**Selection among point defects in crystals that contain cobalt by substitution energy**

Target: substitution energy = 1.582 eV ± 0.080 eV. Candidates: 11 point defects in crystals that contain cobalt. Method: r2SCAN in the unnamed plane-wave code, one candidate per run.

Known change in volume per atom of the candidates (earlier calculations):

\begin{tabular}{lrrr}
\hline
candidate & crystal structure & defect & change in volume (\%) \\
\hline
AlCo2Si2 & P-3m1 & Fe-doped, cell of 45 atoms & 0.08 \\
HfCoNiSi2 & C2/m & Ge-doped, cell of 30 atoms & 0.67 \\
Al4CoCu2Ir & Cmm2 & Fe-doped, cell of 32 atoms & 0.03 \\
Co5NiS8 & F-43m & Cu-doped, cell of 56 atoms & 0.44 \\
Ti4Co4SbAs3 & P-43m & Sc-doped, cell of 24 atoms & 1.44 \\
CoNi3Si8 & Cmmm & Cu-doped, cell of 24 atoms & 1.64 \\
CoNiSi2 & Pmc2\_1 & Sn-doped, cell of 32 atoms & 2.40 \\
Cr3Co3Ir2 & P-6m2 & Mo-doped, cell of 24 atoms & 2.18 \\
CoNi2S4 & spinel & Bi-doped, cell of 28 atoms & 8.55 \\
Hf4Co7Ge6 & Im-3m & Ni-doped, cell of 34 atoms & 0.44 \\
CoCuSi4 & R-3m & Ag-doped, cell of 24 atoms & 3.31 \\
\hline
\end{tabular}

In earlier results for point defects in crystals that contain cobalt, the substitution energy mostly rises with the change in volume per atom: a larger change in volume per atom goes with a higher substitution energy. The candidates are chosen accordingly.

The first run, on Ag-doped CoCuSi4, yields 1.689 eV. The result exceeds the target. The next candidate has a smaller change in volume per atom: Sn-doped CoNiSi2 (2.40 %), giving 1.608 eV. With this result the crystal matches the target of 1.582 eV within the tolerance, and the search stops.